At which biaxial strain in its plane does the band gap of WMoO6 (single layer) reach 1.870 eV, within 0.040 eV? Calculations with PBE in CP2K 2026.2 answer this. Only the settings 0, +1.5, +3 and +4.5 % are available for runs.

Run 1 at +3 %: 1.628 eV.

The result lies below the target, and a single run gives no direction. The run at +4.5 % gives 1.852 eV. The tolerance is met, which completes the search after two runs.